The question is which of 12 crystals of space group Cm has a band gap of 5.003 eV, to within 0.090 eV. The band gap is calculated for one candidate at a time with GPAW at the r2SCAN level.

For each candidate the formation energy has been computed before, and the results are set out here.

| candidate | formation energy (eV/atom) |
|---|---|
| Ta2Nb4S15 | −0.8891 |
| CdCu2SiTe3Se | −0.2891 |
| Hf2Ta4WC7 | −0.7481 |
| CdPb3Te2Se2 | −0.5502 |
| Cd4TeSeS2 | −0.7115 |
| Sc2Al3InCd3O12 | −2.5736 |
| LaY5Al2O12 | −3.7175 |
| Si7Ge3C2 | 0.2327 |
| AlGaIn3Sb5 | −0.2477 |
| Al5Sb4As | −0.3338 |
| GaGe2SbTe5 | −0.0781 |
| Al3In2Sb2P3 | −0.4076 |

The choice is guided by earlier results for crystals of space group Cm, in which the band gap is mostly smaller where the formation energy is higher.

First in line is Hf2Ta4WC7, with a calculated band gap of 0.000 eV. Being too low, the result points towards a lower formation energy. The choice falls on LaY5Al2O12 (−3.7175 eV/atom), which gives 5.031 eV. This crystal therefore meets the requirement, and the search is complete.